### Screening of crystals of space group P3m1 by shear modulus

A shear modulus of 8 GPa, within 1 GPa, was sought among 13 crystals of space group P3m1 by calculating one candidate at a time with SevenNet-l3i5 in SevenNet.

Values of the mean nearest-neighbour distance, obtained in earlier calculations, are available for all candidates and are listed below.

| candidate | mean nearest-neighbour distance (Å) |
|---|---|
| InAlN2 | 1.9737 |
| Mg2HgTe2Se | 2.7335 |
| AlB2As3 | 2.1474 |
| Si5Ge6Sn | 2.4459 |
| Mn2Cd2Te3Se | 2.8798 |
| BaCd2BiSb | 3.0882 |
| SiGe2Sn3 | 2.6086 |
| CsRbGeF6 | 2.1159 |
| In3Sb2As | 2.7795 |
| Mg4TeSeS2 | 2.5288 |
| AlCo2Ag2Bi | 2.5306 |
| Si11Pb | 2.4055 |
| NiCu2AuSn4 | 2.6147 |

For crystals of space group P3m1, earlier results indicate that the shear modulus is mostly lower where the mean nearest-neighbour distance is larger. This was taken into account when the candidates were chosen.

The search was begun with Mn2Cd2Te3Se, for which 10 GPa was obtained.

As the value exceeded the target, BaCd2BiSb, whose mean nearest-neighbour distance is larger at 3.0882 Å, was calculated next and gave 7 GPa.

With 7 GPa, BaCd2BiSb lies within the tolerance of the target. The search required two runs.